The task is to identify which of 14 films with (11-20) faces has an ionisation energy of 5.55 eV within 0.10 eV. Candidates are calculated one after another with r2SCAN, using the unnamed code.

For each candidate, the band gap has been obtained in earlier calculations. These values are collected in the table below.

```
candidate         crystal structure    film  band gap (eV)
YAlO3(11-20)                   R-3c   8.0 Å           4.64
ScInN2(11-20)                  P3m1   7.1 Å           1.62
GaInSbAs(11-20)                 R3m   4.4 Å           1.63
NaSnP(11-20)                 P6_3mc   5.9 Å           1.16
Al4PN3(11-20)                  P3m1   6.5 Å           1.89
YAlInN3(11-20)                 P3m1   8.1 Å           1.23
AlGa4As5(11-20)                 R3m   4.0 Å           1.98
BeCdHgSe3(11-20)               P3m1   6.1 Å           1.80
Ga4SbAsP2(11-20)                R3m   4.1 Å           1.91
Al4Sb3As(11-20)                 R3m  10.7 Å           0.87
ZnS(11-20)                 wurtzite   5.8 Å           3.29
In3AsP2(11-20)                 P3m1   6.2 Å           0.87
Y2ScAlO6(11-20)               P-6m2   5.3 Å           3.46
BaSrO2(11-20)                  R-3m   5.7 Å           1.39
```

Candidates were chosen with reference to earlier results for films with (11-20) faces, which show that a larger band gap mostly goes with a higher ionisation energy. The calculation for In3AsP2(11-20), chosen as the first candidate, gives 5.33 eV. Since the value is too low, the search moves to a larger band gap. For NaSnP(11-20), with 1.16 eV, 4.32 eV is obtained. Contrary to the expected trend, the value for NaSnP(11-20) lies further from the target. This shows that the band gap is not the only relevant factor, and further candidates are calculated. With the result below the target, AlGa4As5(11-20) is selected next for its larger band gap of 1.98 eV. This yields 5.56 eV. This is within the tolerance of the target, 5.55 eV, and this crystal is therefore identified as the one sought. The search ended after three runs.